### Determination of the biaxial strain in the (111) plane at which CsPbBr3 (cubic perovskite) attains a specified mean nearest-neighbour distance

The aim is a mean nearest-neighbour distance of 3.2405 Å (tolerance 0.0020 Å) for CsPbBr3 (cubic perovskite), to be reached by adjusting the biaxial strain in the (111) plane. All runs are carried out with ABINIT 10.8.3 at the PBE level. Runs are limited to the following settings: -2, -1, 0, +1 and +2 %.

The search is begun at 0 %, where 3.2544 Å is found. So far the value is too high. It is known that stretching a crystal usually moves its atoms apart, and the search is therefore moved to -1 %, where 3.2406 Å results. The tolerance is met, and no further runs are needed. In all, two runs were made.